Problem: find the pressure at which the density of ScGaS3 (P3m1) reaches 3.373 g/cm³ within 0.005 g/cm³. The density is calculated with MACE-MPA-0+D3(BJ) in MACE. The set of permitted settings is restricted to 0, 0.5, 1 and 1.5 GPa.

At 1 GPa the calculation yields 3.410 g/cm³.

Present result: too high. Relevant relation: pressure raises the density. Next setting: 0 GPa. Result at 0 GPa: 3.336 g/cm³.

The linear estimate based on the last two runs is 0.50 GPa. At 0.5 GPa, the nearest setting available, the result is 3.374 g/cm³.

The deviation from 3.373 g/cm³ is within the tolerance. The search is complete after three runs.